Finding a target mean nearest-neighbour distance among crystals of space group P4mm

There are 14 crystals of space group P4mm to choose from, and the goal is a mean nearest-neighbour distance of 2.25 Å within 0.01 Å. Candidates are calculated in turn with SevenNet-l3i5+D3(BJ) in SevenNet.

The table below gives the known mean atomic mass of each candidate.

| candidate | mean atomic mass (u) |
|---|---|
| HfTiPb2O6 | 73.68 |
| CaTi2PbO6 | 43.90 |
| SnPbO2 | 89.48 |
| BaTi2PbO6 | 53.63 |
| NaTi2BiO6 | 42.37 |
| PbZrO3 | 69.28 |
| LiNbO3 | 29.57 |
| AgSbO2 | 65.41 |
| MgGeO3 | 28.99 |
| Ba2TiSnO6 | 53.72 |
| RbTaO3 | 62.88 |
| YScAl2N4 | 30.48 |
| Li2TaNbO6 | 38.37 |
| ScAl2InN4 | 33.72 |

For crystals of space group P4mm, earlier results link a higher mean atomic mass to a larger mean nearest-neighbour distance in most cases. This is used to pick the next candidate.

1. The search begins with BaTi2PbO6, which gives 2.06 Å.
2. Since the value falls short, a candidate with a higher mean atomic mass comes next. That is HfTiPb2O6 (73.68 u), which gives 2.06 Å.
3. Too low. The next candidate is SnPbO2, whose mean atomic mass is higher at 89.48 u, and it gives 2.25 Å.

That result is within the tolerance of the target, so this is the crystal the search was after.